Finding the strain along [100] under uniaxial stress that gives TiTa5C6 (Cmmm) a specified transverse strain

For TiTa5C6 (Cmmm), the strain along [100] under uniaxial stress is sought at which the transverse strain equals 0.13 % within a tolerance of 0.02 %. The calculations are done with PBEsol in Quantum ESPRESSO. Calculations can be carried out only at the following settings: -1.5, -0.75, +0.75 and +1.5 %.

The first run, at +1.5 %, gives −0.23 %.

It is known that a crystal that is stretched in one direction usually shrinks across it. As the value so far is too low, the next setting lies on the side this indicates, and the run at +0.75 % gives −0.12 %.

Drawing a straight line through the last two points puts the target near −0.95 %. The next run is therefore made at −0.75 %, the nearest available setting, and gives 0.12 %.

This is within the tolerance, and the search ends here.

The runs described above are listed in the table below, in the order in which they were carried out.

```
strain (%)  transverse strain (%)
1.5                         −0.23
0.75                        −0.12
−0.75                        0.12
```